The aim is to find which of 11 crystals that contain lanthanum has an elastic constant C12 of 117 GPa to within 3 GPa. Candidates are taken one at a time and calculated with PET-OMat-S in UPET. The candidates and their volume per atom, as known from earlier calculations, are these:

```
candidate  structure  volume per atom (Å³)
La2CrAlO6        R-3                11.678
La3Co2           R-3                24.783
LaZnFeO4         R3m                14.131
La2O3          P-3m1                16.588
LiLaSb2O7      I-4m2                14.159
La2TiNiO6     P4/mmm                12.185
LaGdAu4        F-43m                22.347
LaAl2As2       P-3m1                22.890
LaInGe         P-6m2                26.713
LaFe3Si2      P6/mmm                14.808
La2Ag17         R-3m                20.362
```

In crystals that contain lanthanum, as earlier results show, the elastic constant C12 mostly decreases as the volume per atom becomes larger. This served as our guide in the search.

1. The first candidate is LaZnFeO4, and its elastic constant C12 comes out as 89 GPa.
2. Since the value is too low, the next choice is La2CrAlO6, with a smaller volume per atom of 11.678 Å³. Its result is 118 GPa.

This crystal therefore meets the requirement, which completes the search after two runs.